Which of the crystals of space group Fm-3m that contain chlorine meets the density requirement

Among 11 crystals of space group Fm-3m that contain chlorine, we look for one whose density equals 4.07 g/cm³ within 0.06 g/cm³. The unnamed code calculates the density at the r2SCAN level for one candidate at a time. The following table gives the mean atomic mass of every candidate.

```
candidate   mean atomic mass (u)
LaCl3                      61.31
Rb2SbCl6                   56.16
K2AlAgCl6                  42.57
Cs2AlCuCl6                 56.90
Tl2SnCl6                   82.24
Cs2PtCl6                   74.84
Cs2YCuCl6                  63.10
Rb2ZrCl6                   52.76
Rb2WCl6                    63.05
Cs2AgSbCl6                 70.81
Cs2InCuCl6                 65.69
```

Among crystals of space group Fm-3m that contain chlorine, those with a higher mean atomic mass mostly have a higher density, according to earlier results. We use this to choose the next candidate.

The first candidate is K2AlAgCl6, with a density of 2.81 g/cm³. Below target. Next comes Cs2InCuCl6, with a higher mean atomic mass (65.69 u), and the result is 4.08 g/cm³. That result matches the target within the tolerance, and this crystal is the one the search looks for.